## Finding the pressure at which Al2Ni2CuRu (P-4m2) reaches a set density

The task is to find the pressure at which Al2Ni2CuRu (P-4m2) has a density of 6.307 g/cm³, within 0.040 g/cm³. The runs use PBEsol in GPAW 26.7.0. At settings other than 0, 5, 10 and 20 GPa, no runs are possible.

Starting at 10 GPa, the result is 6.708 g/cm³. Known from physics: pressure raises the density. With the current value too high, the search moves to 5 GPa and obtains 6.514 g/cm³. From the last two runs, a linear estimate gives about -0.3 GPa. Of the settings available, 0 GPa is nearest: 6.300 g/cm³. Since this lies within the tolerance of the target value, no further runs are needed.